**Strain along [001] under uniaxial stress and the maximum zone-centre phonon frequency without LO shift of TiSnS4 (I-4)**

We seek the strain along [001] under uniaxial stress at which TiSnS4 (I-4) has a maximum zone-centre phonon frequency without LO shift of 428.7 cm⁻¹, within 0.4 cm⁻¹. The answer comes from LDA calculations in the unnamed plane-wave code. We can compute results at -3, -1.5, 0, +1.5 and +3 %, and at no other setting.

The search begins at 0 %, with a result of 431.3 cm⁻¹.

This lies above the target. To learn which way to go, a second run follows at −3 %. It yields 434.6 cm⁻¹.

The last two runs define a straight line. It meets the target near +2.4 %. The nearest setting we can use is +3 %, which gives 425.9 cm⁻¹.

By a linear estimate from the last two runs, the target lies near +1.1 %. The closest setting is +1.5 %. Its result is 428.9 cm⁻¹.

The value falls within the tolerance. The search took four runs in all.